## Looking through films that contain niobium for a crystal of the right work function

Out of 12 films that contain niobium, which one has a work function of 4.2 eV, to within 0.1 eV? I calculated the candidates one by one with PBEsol in the unnamed code. From earlier calculations, the mean nearest-neighbour distance of each candidate is already known:

```
candidate,crystal structure,film,mean nearest-neighbour distance (Å)
Nb2Mo3(100),C2/m,13.0 Å,2.62
Nb2N(10-10),P-31m,9.1 Å,2.09
Nb5V2(100),C2/m,9.3 Å,2.54
HfNbCN(11-20),R3m,6.3 Å,2.11
Ti5NbN6(100),C2/m,13.5 Å,2.06
NbAl5Ni2(100),I4/mmm,5.9 Å,2.46
NbO(110),Pm-3m,10.9 Å,2.06
TiNbGe4(110),F222,4.3 Å,2.59
NbNiSi(110),half-Heusler,6.0 Å,2.37
TiNbC(11-20),P3m1,4.6 Å,2.04
TiNbCoRu(110),–,"9 Å, Co at the surface",2.53
NbB(001),Cmcm,7.9 Å,2.06
```

To choose the next candidate, it helps that for films that contain niobium a larger mean nearest-neighbour distance has mostly gone with a larger work function in earlier results. The first candidate is Nb5V2(100), with a work function of 4.0 eV. The value is below the target. A crystal with a larger mean nearest-neighbour distance is needed, so I took Nb2Mo3(100) (mean nearest-neighbour distance of 2.62 Å), and it gives 4.1 eV. With this result the crystal counts as a match for 4.2 eV, and no further candidates need to be checked.